Finding the share of Ba replaced by Sr that gives Ba3Zr2SnO9 (Cmmm) a chosen volume per atom

For Ba3Zr2SnO9 (Cmmm), we want to find the share of Ba replaced by Sr at which the volume per atom comes to 14.480 Å³, within 0.040 Å³. We answer this with calculations using MACE-MPA-0 in MACE. To answer this, we work with a short list of settings: 0, 33.3, 66.7 and 100 %. No other settings can be used for the runs.

As a starting point we choose 33.3 %, and the calculation gives 14.920 Å³.

The value is above the target. With only one result, we do not yet know which direction lowers it, so we try 100 % next and get 14.462 Å³.

That result lies within the tolerance, and we can stop here. The search took two runs.

If we want exactly 14.480 Å³, interpolating between the runs gives a setting of about 97.4 %.